At which biaxial strain in the (001) plane does the volume per atom of SiGeSnAs4 (P2) reach 23.913 Å³, within 0.010 Å³? SevenNet-l3i5+D3(BJ) calculations in SevenNet answer this. Only -1.5, -1, -0.5 and 0 % are available as settings for the runs.

A first run at −0.5 % returns 24.103 Å³. We know that stretching a crystal usually gives it more volume. With the current value too high, this points to −1.5 %, which yields 23.907 Å³. The result meets the target 23.913 Å³ within the tolerance, and we stop here after two runs. Interpolating between the runs, exactly 23.913 Å³ would occur at about −1.469 %.